This search looks for the biaxial strain in the (100) plane that brings the density of TiNbN2 (P4/mmm) to 6.871 g/cm³ within 0.020 g/cm³. All runs use PBEsol in GPAW. The available settings were limited to -2, -1, 0, +1 and +2 %.

At -1 %, the first run yields 7.144 g/cm³. The value so far is too high. Since stretching a crystal usually lowers its density, the next setting is 0 %, which gives 7.054 g/cm³. The last two runs, joined by a straight line, point to about +2.0 %. The run is made at +2 %, the nearest available setting, with a result of 6.870 g/cm³. With this value inside the tolerance, the search stops after three runs.